**TaPtGe (P4/nmm): density as controlled by pressure**

The question addressed here is what pressure gives TaPtGe (P4/nmm) a density of 14.933 g/cm³, to within 0.030 g/cm³. Each step is a calculation with r2SCAN, carried out in VASP 6.6.1. The available settings are limited to 0, 2, 4 and 6 GPa.

A first calculation at 2 GPa returns 14.771 g/cm³. The current value is too low, and pressure raises the density. The search therefore continued with 6 GPa, which produced 15.118 g/cm³. The last two runs, joined by a straight line, point to about 3.9 GPa. Taking the nearest available setting, 4 GPa, gives 14.950 g/cm³. This is within the tolerance of the target, so the search ends here.

Below is a complete list of the runs described in this section, in chronological order.

| pressure (GPa) | density (g/cm³) |
|---|---|
| 2 | 14.771 |
| 6 | 15.118 |
| 4 | 14.950 |